Picking one of the crystals of four elements by its minimum direct gap

Among 12 crystals of four elements, I looked for one with a minimum direct gap of 0.671 eV to within 0.090 eV. The calculations were done with PW91 in Quantum ESPRESSO, one candidate at a time. Before these calculations, the structures had been relaxed with PBEsol.

Here are the candidates with their mean atomic masses, which are known in advance:

\begin{tabular}{lrr}
\hline
candidate & structure & mean atomic mass (u) \\
\hline
YScAlN3 & P3m1 & 33.81 \\
ScZnAlO4 & R3m & 28.76 \\
BaHfAl2O6 & P4/mmm & 46.58 \\
TiZn2SnO6 & R3 & 39.33 \\
Na2TaNbO6 & P4/mmm & 41.58 \\
MgPbSeS & R3m & 85.63 \\
Y2Sc2InN5 & I4mm & 45.26 \\
AlGaInP3 & P3m1 & 50.74 \\
AlIn2AsP2 & P3m1 & 65.58 \\
K4ScTaCl12 & R-3m & 44.87 \\
AlGaIn2N4 & I-4 & 47.80 \\
YAlGa2N4 & Pm & 38.92 \\
\hline
\end{tabular}

The choice was guided by earlier results for crystals of four elements, where those with a higher mean atomic mass mostly had a smaller minimum direct gap.

First came Na2TaNbO6. Its minimum direct gap came out at 2.099 eV. That is too high, so the next candidate has a higher mean atomic mass: AlIn2AsP2, with 65.58 u. It gave 0.658 eV. Since that is close enough to 0.671 eV, this crystal is the one the search was meant to find, and the search ends after two runs.